# Screening films that contain indium for a target band gap

Among 14 films that contain indium, one with a band gap of 1.70 eV, within 0.07 eV, is sought. Calculations use PBEsol in VASP 6.6.1, one candidate per run.

The mean nearest-neighbour distance of each candidate is known from earlier calculations and is listed below.

```
candidate       crystal structure                     film  mean nearest-neighbour distance (Å)
In3Sb2P(010)                 Imm2                    6.7 Å                               2.6624
In2SeS(100)                Pmn2_1                    6.1 Å                               2.4962
In2Ge(110)           antifluorite                    4.8 Å                               2.9110
InAgSe2(11-20)               R-3m                    3.9 Å                               2.4546
NaInTe2(101)               I4/mcm                   10.8 Å                               2.8909
Sc2InN3(010)                 Immm                    4.5 Å                               2.1860
In3As2N(100)                I-4m2                    6.1 Å                               2.3918
In5SbAs4(100)               I-4m2                    8.8 Å                               2.6433
AlIn2N3(100)               Cmc2_1                    5.1 Å                               1.9665
Ta3In(001)                      –  13 Å, In at the surface                               2.8295
InAs(11-20)              wurtzite                    4.3 Å                               2.5834
YSc2In3N6(100)               C2/m                    7.0 Å                               2.2499
GaInSb2(010)                   Cm                    8.6 Å                               2.7857
CaIn(100)                  I4/mmm                   10.9 Å                               3.1767
```

For films that contain indium, earlier results link a larger mean nearest-neighbour distance to a smaller band gap in most cases. This trend guides which candidate comes next. Candidate one, InAgSe2(11-20), yields 2.34 eV. To bring the value down, GaInSb2(010) (mean nearest-neighbour distance 2.7857 Å, so larger) is tried: 0.00 eV. The last two results, joined by a straight line, point to a mean nearest-neighbour distance of about 2.5452 Å. Next is InAs(11-20) (2.5834 Å): 1.73 eV. The target is met within the tolerance, and this crystal ends the search.